Consider 9 crystals that contain aluminium. Using PBE in GPAW, we calculate the effective electron mass candidate by candidate until one reaches 0.237 mₑ within 0.010 mₑ. The calculations were done on structures relaxed beforehand with a separate method, PBEsol.

The table below lists, for each candidate, the minimum direct gap obtained in earlier calculations.

| candidate | minimum direct gap (eV) |
|---|---|
| YAlIn2N4 (Pm) | 1.023 |
| AlGaIn2S6 (P1) | 1.472 |
| Al8SbAs6P (Pmm2) | 0.997 |
| MgSc2Al2CdO8 (Pm) | 3.149 |
| Al2In3SbP4 (Cm) | 0.846 |
| Al4AsP3 (Amm2) | 1.433 |
| AlGa2In2N5 (Imm2) | 0.959 |
| Sc3Al2InN6 (P3m1) | 1.397 |
| AlGaB2N4 (Cm) | 4.008 |

Earlier results give a useful hint here. For crystals that contain aluminium, a larger minimum direct gap mostly goes together with a larger effective electron mass, so we can use the minimum direct gap of each candidate to guide the choice.

1. The search opens with AlGa2In2N5, whose effective electron mass is 0.126 mₑ.
2. The value lies below the target, so the next candidate should have a larger minimum direct gap. We take Al4AsP3, with 1.433 eV, and obtain 0.309 mₑ.
3. The straight line through the two latest results meets the target at a minimum direct gap of about 1.247 eV. Among the remaining crystals Sc3Al2InN6, with 1.397 eV, is closest, and its result is 0.419 mₑ.
4. This time the rule of thumb fails: Sc3Al2InN6 lies further from the target than before, so the minimum direct gap cannot be all that counts. The search continues. Since the result is too high, we choose Al8SbAs6P, whose minimum direct gap of 0.997 eV is smaller. The calculation gives 0.232 mₑ.

This time we obtain 0.232 mₑ for Al8SbAs6P, which meets the target after four runs.